## Target mean nearest-neighbour distance of Al4GaSb5 (Imm2): determination of the share of Al replaced by In

Calculations with PBEsol in VASP 6.6.1 determine the share of Al replaced by In at which the mean nearest-neighbour distance of Al4GaSb5 (Imm2) comes to 2.6927 Å, within 0.0050 Å. Settings other than 0, 25, 50, 75 and 100 % are not available.

The search begins at 75 %, giving 2.7098 Å. The value is too high. With only one run, the direction is unknown, so 25 % is tried next and gives 2.6745 Å. A straight line through the last two runs reaches the target at about 51 %. The nearest available setting, 50 %, gives 2.6917 Å. This meets the target within the tolerance, and no further runs are needed.